The task is to find the share of Ti replaced by Ga that brings the maximum gap near the Fermi level of TiO2 (Pbcn) to 2.61 eV within 0.02 eV. I use PBEsol in the unnamed code for each run. Runs are only possible at 0, 6.25, 12.5 and 25 %.

The first run, at 0 %, gives 2.66 eV. Starting from the extreme setting gave a value that is too high, so I move inward to 12.5 %. The result is 2.44 eV. With the target between the values at 0 % and 12.5 %, I go to 6.25 % and find 2.57 eV. The target of 2.61 eV lies between the results for 0 % and 6.25 %, which are neighbouring settings, but neither result is within the tolerance. The closest is 6.25 %, with 2.57 eV. A straight line between the two results reaches the target at about 3.5 %.

For reference, here are all the runs described above, in the order they were carried out.

| share replaced (%) | max. gap near the Fermi level (eV) |
|---|---|
| 0 | 2.66 |
| 12.5 | 2.44 |
| 6.25 | 2.57 |